**The biaxial strain in the (100) plane at which MgZnH4O4 (P2/m) attains a prescribed in-plane stress**

The aim is to determine the biaxial strain in the (100) plane at which the in-plane stress of MgZnH4O4 (P2/m) reaches 4.510 GPa to within 0.500 GPa. The question is addressed through calculations with PBE+D4 in CP2K 2026.2. Runs were possible at -2.4, -1.2, +1.2 and +2.4 % only, and the discussion below is confined to these settings.

As a starting point, the calculation at -1.2 % gives -2.463 GPa.

At +1.2 %, the calculation gives 2.255 GPa. This setting was selected because the preceding value was too low and because more stretching needs more tensile stress.

From the last two runs, a linear estimate gives about +2.3 %. Of the available settings, +2.4 % lies closest, and it yields 4.327 GPa.

The result agrees with the target of 4.510 GPa to within the tolerance, so no further runs are required.